The question addressed was at which biaxial strain in its plane the mean nearest-neighbour distance of GaSbBr6 (single layer) attains 2.593 Å, within 0.001 Å. It was answered by PET-MAD-S 1.6 calculations performed with UPET 0.3.1. For this search, computations are limited to the settings 0, +1.5, +3 and +6 %.

Initially, 0 % was used, and 2.589 Å was obtained.

So far the result is too low. It is known that stretching a crystal usually moves its atoms apart. Accordingly, +1.5 % is chosen as the next setting, and 2.594 Å is obtained.

The tolerance is met, and the search is concluded with two runs in total.

Interpolation between the runs places the exact target of 2.593 Å at about +1.20 %.